# Screening films with (11-20) faces for a given electron affinity

The aim is to find which of 9 films with (11-20) faces has an electron affinity of 4.515 eV, within 0.050 eV. The electron affinity is calculated with r2SCAN in VASP 6.6.1, one candidate at a time. Structural relaxation was done separately, with PBEsol, before the properties were calculated. The following table summarizes the band gap of the candidates, as obtained in earlier calculations.

```
candidate         crystal structure                    film  band gap (eV)
InAlSb2(11-20)                  R3m                   4.5 Å           1.50
Cd2PI(11-20)                    R3m                   8.7 Å           1.78
MgCdSeS(11-20)                    –  8 Å, Se at the surface           2.55
SnC(11-20)                 wurtzite        10.7 Å, H-capped           2.22
La2ScAlO6(11-20)                R-3                  11.1 Å           4.26
PbHCl(11-20)               P6_3/mmc                   7.8 Å           1.33
AlBAs2(11-20)                   R3m                   9.2 Å           0.62
Mg3P2(11-20)                  P-3m1                  10.3 Å           1.31
MgSe(11-20)                wurtzite                  10.5 Å           3.49
```

Among films with (11-20) faces, a larger band gap has mostly gone with a smaller electron affinity in earlier results, and the search makes use of this.

For the first candidate, La2ScAlO6(11-20), the calculated electron affinity is 1.919 eV. Because the last result is too low, the search moves to a crystal with a smaller band gap, namely AlBAs2(11-20) (0.62 eV). The result is 4.506 eV. This crystal meets the target of 4.515 eV within the tolerance, and the search ends after two runs.